### Determination of the pressure that yields a prescribed lattice parameter a in InAuTeSe (P3m1)

The aim is a lattice parameter a of 4.412 Å for InAuTeSe (P3m1), with a tolerance of 0.006 Å. The required pressure is located by a series of TPSS calculations in VASP. The settings considered here are restricted to 0, 2, 4 and 6 GPa.

A first calculation at 0 GPa gives 4.465 Å. It is known that pressure usually shortens the lattice parameters. With the current value too high, the calculation was therefore repeated at 4 GPa, which yielded 4.373 Å.

A straight line through the last two runs reaches the target at about 2.3 GPa. The nearest available setting, 2 GPa, gives 4.415 Å. This lies within the tolerance, and the search was concluded after three runs.